The strain along [111] under uniaxial stress is sought at which LaAlO3 (cubic perovskite) has a mean nearest-neighbour distance of 2.0496 Å, with a tolerance of 0.0010 Å. Calculations with PBEsol in GPAW decide the question. Runs can be performed at -3, -1.5, 0, +1.5 and +3 %, and at no other setting.

A first calculation at +3 % returns 2.0535 Å. It is known that stretching a crystal usually moves its atoms apart. With the present value too high, the next run uses 0 % and gives 2.0469 Å. From the last two runs a linear estimate gives about +1.2 %, so the next run is at +1.5 %, the nearest setting to it. It returns 2.0500 Å. The result lies within the tolerance, so the search ends here.

Every run from the preceding description appears in the table below, in sequence.

| strain (%) | mean nearest-neighbour distance (Å) |
|---|---|
| 3 | 2.0535 |
| 0 | 2.0469 |
| 1.5 | 2.0500 |